Selection of a crystal with a prescribed maximum lasting d-shell moment from crystals that contain titanium

Calculations with PBEsol+DMFT in w2dynamics 1.1.5 on the bands of Quantum ESPRESSO 7.5 are used to find, among 13 crystals that contain titanium, one whose maximum lasting d-shell moment equals 0.050 μB within 0.010 μB. One candidate is calculated at a time. All calculations start from structures previously relaxed with r2SCAN. The calculations assume a paramagnet at 600 K. The maximum instantaneous d-shell moment of each candidate is known from earlier calculations and is listed below.

| candidate | structure | max. instantaneous moment of a d shell (μB) |
|---|---|---|
| TiAl2Ni | P4/mmm | 1.66 |
| Ti3Ta3SiGe2 | P-62m | 1.62 |
| TiZnH6 | R-3m | 1.61 |
| TiS2 | Pca2_1 | 1.47 |
| TiTaNb2C2 | P3m1 | 1.68 |
| TiTa | CsCl type | 1.64 |
| TiTa | P4/nmm | 1.66 |
| TiRuTe | half-Heusler | 1.55 |
| ScTiN2 | R-3m | 1.38 |
| Ti2N2O | Cmc2_1 | 1.33 |
| Mg2TiSnO6 | R3 | 1.15 |
| TiW3 | Fm-3m | 1.59 |
| TiAlIrRu | F-43m | 1.50 |

Among crystals that contain titanium, a larger maximum instantaneous d-shell moment has mostly gone with a larger maximum lasting d-shell moment in earlier results, and the search uses this as a guide.

1. TiZnH6 is taken first. Its maximum lasting d-shell moment comes out as 0.229 μB.
2. The value is above the target. Next comes a crystal with a smaller maximum instantaneous d-shell moment: Ti2N2O, at 1.33 μB. Its result is 0.051 μB.

With this result the target of 0.050 μB is met within the tolerance, and this crystal is therefore the answer.